**Setting biaxial strain in the (010) plane so that Ge2Sn2Te3S (Cm) has the wanted minimum direct gap**

Search over biaxial strain in the (010) plane for Ge2Sn2Te3S (Cm): the minimum direct gap should come to 0.508 eV within 0.007 eV. Calculations: PBE, Quantum ESPRESSO 7.5. Calculations can be done at -2, -1, 0, +1 and +2 % only.

Starting at 0 %, the result is 0.470 eV.

This is too low, but one point gives no direction. Trying +2 %, which gives 0.510 eV.

This meets the target within the tolerance, and no further runs are needed.

Interpolated, the setting for exactly 0.508 eV is about +1.90 %.